I used PET-OMAD-S in UPET 0.3.1 to find which of 15 crystals of space group P4/mmm that contain bromine reaches a mean nearest-neighbour distance of 2.88 Å. The tolerance was 0.03 Å, and each run covered one candidate. This table lists the known mean atomic mass of every candidate.

```json
[
  {"candidate": "Tl2BrCl", "mean atomic mass (u)": 131},
  {"candidate": "Mg2PbPBr3", "mean atomic mass (u)": 75},
  {"candidate": "RbKBr2", "mean atomic mass (u)": 71},
  {"candidate": "Mg2GePBr3", "mean atomic mass (u)": 56},
  {"candidate": "CsNaPb2Br6", "mean atomic mass (u)": 105},
  {"candidate": "Sr2LiCBr", "mean atomic mass (u)": 55},
  {"candidate": "Tl2IBr", "mean atomic mass (u)": 154},
  {"candidate": "Rb2BrCl", "mean atomic mass (u)": 72},
  {"candidate": "CsPbIBr2", "mean atomic mass (u)": 125},
  {"candidate": "K2PtBr4", "mean atomic mass (u)": 85},
  {"candidate": "Mg2SnPBr3", "mean atomic mass (u)": 63},
  {"candidate": "CsCdIBr2", "mean atomic mass (u)": 106},
  {"candidate": "La2GaBiBr3", "mean atomic mass (u)": 114},
  {"candidate": "RbPbI2Br", "mean atomic mass (u)": 125},
  {"candidate": "Cs2CuSbBr6", "mean atomic mass (u)": 93}
]
```

Earlier results for crystals of space group P4/mmm that contain bromine show that those with a higher mean atomic mass mostly have a larger mean nearest-neighbour distance. I used that to choose among the candidates. Tl2BrCl came first. Its mean nearest-neighbour distance is 3.23 Å. The result is above the target. I moved to a crystal with a lower mean atomic mass, Cs2CuSbBr6 with 93 u. It comes out at 2.86 Å. So this is the crystal that meets 2.88 Å.